# Search over share of Sc replaced by Ti for a target lattice parameter a in ScAl3 (Cu3Au type)

For ScAl3 (Cu3Au type), the goal is a lattice parameter a of 4.0511 Å within 0.0020 Å, and the share of Sc replaced by Ti that gives it is sought through r2SCAN calculations in VASP. Runs are possible at 0, 6.25, 12.5 and 25 % only, so the answer has to be one of these settings.

With the setting at 0 %, the first result is 4.0860 Å.

Starting at the edge of the range produced a result that was too high. The search therefore continues on the one remaining side with 6.25 %, for which the calculation gives 4.0774 Å.

From a linear estimate through the last two runs, the target lies near 25.4 %, so the next run is at 25 %, the closest setting available. It gives 4.0501 Å.

That run, at 25 %, reaches 4.0501 Å and so meets the target. In total, three runs were needed.